Candidates from a set of 13 films with (11-20) faces are calculated one at a time with r2SCAN in the unnamed code, until one shows an electron affinity of 3.81 eV within 0.04 eV. The calculations start from structures relaxed with PBE.

For each candidate, the band gap is known from earlier calculations and appears in the table below.

| candidate | crystal structure | film | band gap (eV) |
|---|---|---|---|
| MgTiO3(11-20) | R-3 | 10.2 Å | 3.264 |
| Si3GeSn2C4(11-20) | P3m1 | 3.4 Å | 1.054 |
| GaInAs2(11-20) | R3m | 6.3 Å | 0.667 |
| KSbO3(11-20) | R-3 | 11.0 Å | 2.829 |
| CdHgTeSe(11-20) | P3m1 | 6.8 Å | 1.662 |
| Ga3InSb4(11-20) | R3m | 11.2 Å | 0.688 |
| Ga2InSbAs2(11-20) | P3m1 | 4.3 Å | 1.573 |
| Si3Ge2Sn2C3(11-20) | R3m | 3.6 Å | 0.912 |
| Ge3Sn(11-20) | R3m | 8.5 Å, H-capped | 0.902 |
| RbScO2(11-20) | P6_3/mmc | 4.9 Å | 2.300 |
| AuGe2SbTe5(11-20) | P3m1 | 8.6 Å | 0.462 |
| AlAgTe2(11-20) | R-3m | 8.2 Å | 2.457 |
| GaIn4Sb5(11-20) | R3m | 9.3 Å | 0.902 |

In earlier results for films with (11-20) faces, the electron affinity is mostly smaller where the band gap is larger. This guides which candidate we examine next.

For Si3Ge2Sn2C3(11-20), the first candidate, we obtain an electron affinity of 4.08 eV. This is too high, so we turn to a crystal with a larger band gap: Si3GeSn2C4(11-20), with 1.054 eV, gives 3.81 eV. With this result, the search finds the crystal that matches the target of 3.81 eV.